**Identification of a crystal with a target mean nearest-neighbour distance among crystals that contain hafnium**

The aim was to find which of 12 crystals that contain hafnium has a mean nearest-neighbour distance of 2.0429 Å to within 0.0100 Å. Candidates were calculated one after another with VASP 6.6.1 at the PBEsol level. Values of the mean atomic mass, available for all candidates beforehand, are collected below.

| candidate | structure | mean atomic mass (u) |
|---|---|---|
| Hf5WN6 | P4/mmm | 96.7 |
| HfSi2GeSn2N8 | Cm | 46.9 |
| Zr3HfS8 | Amm2 | 59.1 |
| ZrHf2CN2 | P3m1 | 81.4 |
| Hf2CN | Pmmn | 95.7 |
| Hf2NbGeO8 | Amm2 | 54.2 |
| HfTa3O8 | I4/mmm | 70.8 |
| ZrHf2N2 | R3m | 95.2 |
| HfNbO4 | P2_1 | 55.9 |
| ZrHf4N5 | Immm | 87.5 |
| Zr2HfGeO8 | Pmmm | 46.8 |
| HfCoB | P-62m | 82.7 |

The choice of the next candidate was based on earlier results for crystals that contain hafnium, according to which a higher mean atomic mass is mostly accompanied by a larger mean nearest-neighbour distance.

Initially, HfCoB was calculated, and its mean nearest-neighbour distance was found to be 2.3039 Å. A crystal with a lower mean atomic mass was required, since the result was too high. For Hf2NbGeO8, with 54.2 u, the calculation yielded 2.0015 Å. Fitting a straight line to the last two results pointed to a mean atomic mass of about 58.1 u. Next was Zr3HfS8, with 59.1 u, the nearest available. Result: 2.5286 Å. A straight line through the last two results put the target at a mean atomic mass of about 54.6 u. Of the candidates left, HfNbO4 came nearest, at 55.9 u, and gave 2.0470 Å. With this value, the crystal sought was found, and no further candidates were examined.